## A search over crystals that contain aluminium for a chosen value of formation energy

Among 10 crystals that contain aluminium, we look for one with a formation energy of −2.656 eV/atom, within 0.100 eV/atom. The formation energy is calculated with PBE in Quantum ESPRESSO 7.5 for one candidate after another. For each candidate, the table lists the volume per atom from earlier calculations.

| candidate | structure | volume per atom (Å³) |
|---|---|---|
| Al3Ga2AsP4 | R3m | 21.38 |
| ZnAl4CdO8 | F-43m | 10.37 |
| YAlPd | P-62m | 20.13 |
| AlInSb2N4 | P3m1 | 16.31 |
| La2AlGaO6 | R-3 | 11.68 |
| TaNb2AlCN3 | Pmm2 | 10.48 |
| Al3Ni2Cu3 | P-6m2 | 13.26 |
| AlCu2Rh | P4/mmm | 12.91 |
| Al2NiAg | R3m | 15.09 |
| Al3GaO6 | R3 | 9.10 |

Earlier results for crystals that contain aluminium show that those with a larger volume per atom mostly have a higher formation energy. We use this to guide the choice. First we calculate Al2NiAg and find −0.075 eV/atom. This is too high, so we turn to a crystal with a smaller volume per atom: Al3GaO6, whose volume per atom is 9.10 Å³. It gives −2.685 eV/atom. This crystal meets the requirement, which completes the search.